## Search over biaxial strain in the (0001) plane for a specified density of In4Te2SeS (P3m1)

We require the biaxial strain in the (0001) plane that brings the density of In4Te2SeS (P3m1) to 5.407 g/cm³ (tolerance 0.009 g/cm³). Runs were made with SIESTA at the vdW-DF-C09 level. Only the settings -1.5, -0.75, 0, +0.75 and +1.5 % are available for calculation.

At 0 % the result is 5.435 g/cm³. Because stretching a crystal usually lowers its density, a value that is too high points towards +1.5 %. That setting is run next and yields 5.343 g/cm³.

On a linear estimate the target lies at roughly +0.46 %, so the next run was at +0.75 %. It gives 5.388 g/cm³. No available setting is acceptable. The results for 0 % and +0.75 %, adjacent in the range, lie either side of the target of 5.407 g/cm³ but both outside tolerance. +0.75 % gives the nearer value, 5.388 g/cm³, and linear interpolation suggests about +0.45 %.